The search covers 8 crystals that contain titanium, looking for a maximum zone-centre phonon frequency without LO shift of 418.5 cm⁻¹ give or take 10.0 cm⁻¹. Each candidate is calculated in turn, with PET-OMat-S in UPET.

Each candidate has a known bulk modulus from earlier calculations. They are as follows.

| candidate | bulk modulus (GPa) |
|---|---|
| MgTiIn2S6 (R3) | 70.23 |
| TiTaVB3 (Imm2) | 220.06 |
| Ti2VMoSi8 (P4/mmm) | 154.25 |
| Sc5TiN6 (P-3m1) | 202.34 |
| TiVSi2 (Cmmm) | 145.30 |
| TiAlIr (P3m1) | 142.01 |
| Ti3CN2 (C2/m) | 254.65 |
| Ti3Co2NiSi3 (Amm2) | 174.11 |

Among crystals that contain titanium, a higher bulk modulus has mostly gone with a higher maximum zone-centre phonon frequency without LO shift in earlier results. The search uses this as a guide, within crystals that contain titanium.

TiTaVB3 is calculated first and gives 652.5 cm⁻¹. Too high. The next candidate should have a lower bulk modulus, so TiAlIr (142.01 GPa) is tried. It gives 335.0 cm⁻¹. On a linear estimate the target needs a bulk modulus of about 162.54 GPa. Among the remaining candidates, Ti2VMoSi8 is closest at 154.25 GPa. Its result is 365.1 cm⁻¹. Linear estimate from the last two results: a bulk modulus of about 175.96 GPa. The closest remaining candidate is Ti3Co2NiSi3, at 174.11 GPa. It gives 425.1 cm⁻¹. The crystal matches the target of 418.5 cm⁻¹, so no further crystals need checking.